Which of 10 crystals that contain nitrogen has a maximum atomic spin moment of 0.993 μB, within 0.100 μB? We calculate the maximum atomic spin moment for one candidate at a time with RPBE in SIESTA. The crystal structures had been relaxed beforehand with PBE.

The density of states near the Fermi level of every candidate is already known from earlier calculations. The table below collects these values.

```
candidate    structure  DOS within 0.2 eV of the Fermi level (states/eV per atom)
Sc2Mn2N3Cl3      P-6m2                                                      0.168
Nb3V2N5           C2/m                                                      0.607
VMoN2           P4/mmm                                                      0.822
VCo3N            Pm-3m                                                      1.009
La2Mn2N3Cl3      P-6m2                                                      0.180
MnFe7N2         P4/mmm                                                      0.797
Nb3Cr2N5          C2/m                                                      0.454
Hf2CrN3          P-3m1                                                      0.324
Cr6CoRuN2       P4/mmm                                                      1.284
FeMo3N4           P2/m                                                      0.583
```

Earlier work on crystals that contain nitrogen suggests a helpful rule for them: where the density of states near the Fermi level is higher, the maximum atomic spin moment is mostly smaller. This guides the choice.

Our first calculation, for Nb3Cr2N5, yields 2.537 μB.

Too high, so a higher density of states near the Fermi level is called for. The next choice is VMoN2, at 0.822 states/eV per atom, and it yields 1.031 μB.

It therefore matches the target of 0.993 μB, and the search is complete.